## Finding the pressure that gives GaAl3N4 (P-43m) the minimum direct gap we want

The question here is at which pressure the minimum direct gap of GaAl3N4 (P-43m) reaches 4.709 eV, within 0.005 eV. We'll answer it with HSE06 calculations in VASP 6.6.1. All structures had already been relaxed with r2SCAN before these calculations. Keep in mind that the choices are 0, 5, 10 and 20 GPa. We can't do a run at any other setting.

Our first run is at 0 GPa, and it comes out at 4.657 eV.

Too low on the first try, and that was at the end of the range, so there is nothing further in that direction. We go to 10 GPa, which comes out at 4.711 eV.

This result meets the target within the tolerance, and with two runs made, we're finished.

Interpolated between the runs, the setting for exactly 4.709 eV would be around 9.63 GPa.